Screening crystals that contain tungsten by formation energy

We look for a formation energy of -0.18 eV/atom, within 0.03 eV/atom, among 8 crystals that contain tungsten. The candidates are calculated one after the other with PET-MAD-S 1.6+D3(BJ), run in UPET.

For every candidate, the mean nearest-neighbour distance is already known from earlier calculations. Here they are.

| candidate | structure | mean nearest-neighbour distance (Å) |
|---|---|---|
| W2TeSe2S | P3m1 | 2.523 |
| WMoS4 | C2/m | 2.403 |
| W2SeS3 | Cm | 2.423 |
| W2Mo2Se3S5 | Cm | 2.430 |
| W2MoSi6 | C222 | 2.543 |
| WAsBr | P6_3mc | 2.556 |
| WSeS | P6_3mc | 2.450 |
| W2MoSi3Ge3 | C2 | 2.584 |

In earlier results for crystals that contain tungsten, crystals with a larger mean nearest-neighbour distance mostly show a higher formation energy. The choice of candidate follows this trend.

We begin with WSeS. Its formation energy comes out as -0.81 eV/atom. The value is below the target. We therefore choose W2MoSi3Ge3, which has a larger mean nearest-neighbour distance of 2.584 Å, and obtain -0.14 eV/atom. A linear estimate from the last two results points to a mean nearest-neighbour distance of about 2.576 Å. Among the remaining crystals, WAsBr is closest at 2.556 Å, and it yields -0.18 eV/atom. That value is near enough to the target, and we stop here with this crystal.